The question is at which share of As replaced by Sb the volume per atom of BAs (zinc blende) comes to 17.10 Å³ to within 0.20 Å³. It is answered by calculations with PET-OMAD-S in UPET. Only the settings 0, 33.3, 66.7, 83.3 and 100 % are available for the calculations.

The first run is made at 66.7 % and gives 16.32 Å³. This is too low. As the direction is not yet known, a second run is made at 83.3 %, giving 17.06 Å³. The result agrees with the target of 17.10 Å³ to within the tolerance, so the search is complete after two runs.